**Searching among crystals of space group C2/m for a wanted shear modulus**

Which of 15 crystals of space group C2/m has a shear modulus of 30.6 GPa, within 5.0 GPa? We calculate the shear modulus one candidate at a time with PET-OMAD-S in UPET. For each candidate, the formation energy from earlier calculations is listed here.

```
candidate   formation energy (eV/atom)
NbP2                            -0.785
NaTlSb2Te4                      -0.317
ZrHfAu4                         -0.628
ZrTiSn2S8                       -0.891
ScAlN2                          -1.633
InPt4Sb                         -0.236
TiTa2W2C5                       -0.450
YSc5N6                          -2.034
Sc3B2N5                         -0.863
Zr2Hf3N5                        -1.962
ZrBe                             0.028
Ta2Nb2V3N7                      -1.167
Hf2Ta3                           0.094
Hf4CuAu                         -0.302
WSnTeSe3                        -0.214
```

Earlier results for crystals of space group C2/m show that those with a higher formation energy mostly have a lower shear modulus. We use this to guide the choice.

We start with ZrBe. Its shear modulus comes out as 48.0 GPa.

The value is above the target. A higher formation energy is therefore sought, and Hf2Ta3 (0.094 eV/atom) is calculated next, giving 27.8 GPa.

This crystal meets the target, and the search ends after two runs.